# Maximum zone-centre phonon frequency without LO shift across crystals of the CsCl type that contain palladium: a search for a target value

We search among 8 crystals of the CsCl type that contain palladium for one with a maximum zone-centre phonon frequency without LO shift of 208 cm⁻¹ within 8 cm⁻¹, computing one candidate at a time with PET-OMat-S in UPET. Before the search starts, we list the volume per atom of each candidate from earlier calculations.

| candidate | volume per atom (Å³) |
|---|---|
| CuPd | 13.618 |
| LiPd | 13.406 |
| FePd | 14.135 |
| ZrPd | 18.797 |
| NiPd | 13.167 |
| BePd | 11.287 |
| TiPd | 15.990 |
| MgPd | 16.171 |

Among crystals of the CsCl type that contain palladium, a larger volume per atom has mostly gone together with a lower maximum zone-centre phonon frequency without LO shift in earlier results, and the search makes use of this.

Candidate one is TiPd, which yields 166 cm⁻¹. This is too low, so we take a crystal with a smaller volume per atom next: FePd, whose volume per atom is 14.135 Å³. It gives 179 cm⁻¹. Since the result is too low, we go to a smaller volume per atom: NiPd, at 13.167 Å³, gives 209 cm⁻¹. The target is met by NiPd, with 209 cm⁻¹. In total we use three runs.